Candidates from a set of 9 crystals that contain antimony are calculated in turn, with GFN1-xTB in tblite, until one has a bulk modulus within 0.50 GPa of 70.59 GPa. Earlier calculations provide the following mean nearest-neighbour distance for the candidates.

\begin{tabular}{lrr}
\hline
candidate & structure & mean nearest-neighbour distance (Å) \\
\hline
In4SbP3 & I-42m & 2.609 \\
Al2Ga2SbP3 & Pm & 2.420 \\
B4SbAsP2 & Cm & 2.010 \\
Ga5InSbAs2P3 & Pm & 2.454 \\
AlGa7Sb2As6 & R3 & 2.484 \\
Ga6SbAsP4 & Cm & 2.455 \\
Ga3InSbAs3 & Cm & 2.493 \\
AlGa5SbAs5 & P3m1 & 2.491 \\
AlGa3SbP3 & Amm2 & 2.422 \\
\hline
\end{tabular}

For crystals that contain antimony, earlier results indicate that the bulk modulus is mostly lower where the mean nearest-neighbour distance is larger. This serves as a guide.

The calculation for AlGa3SbP3, the first candidate, yields 67.43 GPa. The result falls short of the target. The next candidate should have a smaller mean nearest-neighbour distance, and Al2Ga2SbP3, at 2.420 Å, is chosen. It yields 68.79 GPa. To raise the value, a candidate with a smaller mean nearest-neighbour distance is taken: B4SbAsP2, at 2.010 Å. The result is 149.20 GPa. No crystal was found. The mean nearest-neighbour distance sought lies between 2.010 Å and 2.420 Å, according to the results obtained and the rule that directed the search. There is no untried candidate within these bounds. Of the crystals computed in three runs, Al2Ga2SbP3 came closest, with 68.79 GPa.